Calculations with SevenNet-0 in SevenNet are used to find, among 13 crystals that contain nitrogen, one whose density equals 5.4 g/cm³ within 0.3 g/cm³. One candidate is calculated at a time. The candidates and their known mean atomic mass are as follows.

```
candidate	mean atomic mass (u)
Y2Sc2AlInN6 (C2)	41
YSc2In2N5 (R3m)	48
La2WMoN6 (Pmm2)	64
TaNbCN (P-6m2)	75
Ta2NbCrN4 (P3m1)	70
WMo7N8 (Cm)	60
Ga2Ni2N (P4/mmm)	54
Hf2Nb2SiN5 (Immm)	64
Mg3GaN (Pm-3m)	31
BN (wurtzite)	12
Hf3Si3N8 (R3)	52
GaAl3N4 (Pm)	26
Si5GeN8 (R-3m)	23
```

Among crystals that contain nitrogen, a higher mean atomic mass has mostly gone with a higher density in earlier results, and the search uses this as a guide.

1. For Hf2Nb2SiN5, the first crystal calculated, the density is 10.0 g/cm³.
2. The value is above the target. Next comes a crystal with a lower mean atomic mass: Mg3GaN, at 31 u. Its result is 3.2 g/cm³.
3. A straight line through the last two results puts the target at a mean atomic mass of about 42 u. Of the remaining candidates, Y2Sc2AlInN6 comes nearest (41 u) and gives 5.5 g/cm³.

As the result falls within the tolerance, this crystal is the one the search was for.